Finding the pressure that gives Ta4PtSnC4 (P3m1) a chosen volume per atom

In this search, the setting that changes is the pressure, and the goal is a volume per atom of 16.06 Å³ for Ta4PtSnC4 (P3m1), within 0.03 Å³. All runs use LAK in VASP. The calculations can only be carried out at a fixed set of settings, namely 0, 1.5, 3 and 4.5 GPa.

We begin at 0 GPa, which gives 16.30 Å³. The value so far is too high. Since pressure lowers the volume per atom, the next setting to try is 1.5 GPa, on the side this points to. It gives 16.15 Å³.

Following a straight line through the latest two runs leads to roughly 2.4 GPa. At 3 GPa, the closest setting, the value is 16.01 Å³. The target of 16.06 Å³ lies between the results for 1.5 GPa and 3 GPa, two neighbouring settings, but neither of them comes within the tolerance. The closer of the two is 3 GPa, with 16.01 Å³. A straight line drawn between the two results would reach the target at about 2.5 GPa.